## Screening sheets that contain selenium for a wanted band gap

The question here is which of 13 sheets that contain selenium has a band gap of 1.610 eV, within 0.060 eV. We calculate the band gap for one candidate at a time with rSCAN in VASP.

We start from the mean nearest-neighbour distance of the candidates, which earlier calculations have already provided.

| candidate | mean nearest-neighbour distance (Å) |
|---|---|
| BiAs3Te3Se3 | 2.6770 |
| SnSeS | 2.6240 |
| InSe | 2.6507 |
| Sc3BiTe3Se3 | 2.7519 |
| ZrSe2 | 2.7154 |
| GeSe | 2.5385 |
| WSe2 | 2.5344 |
| SbAsTe2Se | 2.8631 |
| In3BiTe3Se3 | 2.7775 |
| InSbTe2Se | 2.9043 |
| CdSe | 2.5539 |
| GaSbTe2Se | 2.8206 |
| BiSb3Te3Se3 | 2.8945 |

For sheets that contain selenium, earlier results suggest that the mean nearest-neighbour distance and the band gap tend to move in opposite directions: a larger mean nearest-neighbour distance mostly means a smaller band gap. That guides which candidate to try.

1. The first candidate is GaSbTe2Se, and its band gap comes out as 0.000 eV.
2. The result is below the target, so we move to a smaller mean nearest-neighbour distance and try WSe2, at 2.5344 Å. It gives 1.644 eV.

This crystal meets the target of 1.610 eV within the tolerance, and the search ends.